This page records a search for the strain along [1-100] under uniaxial stress that brings the density of BaTiO3 (P6_3/mmc) to 5.845 g/cm³ (tolerance 0.006 g/cm³), using rigid-ion Morse as implemented in LAMMPS 22 Jul 2025. Calculations are available only at -2, -1, 0, +1 and +2 %.

At +1 %, the initial calculation yields 5.790 g/cm³. The result up to this point is too low. Given that stretching a crystal usually lowers its density, the setting 0 % is taken next, and it gives 5.818 g/cm³. According to a straight line through the last two values, the target should be met at roughly -1.0 %. The run at -1 %, the nearest setting available, gives 5.846 g/cm³. The result is within the tolerance, so no further runs are needed. The search required three runs in total.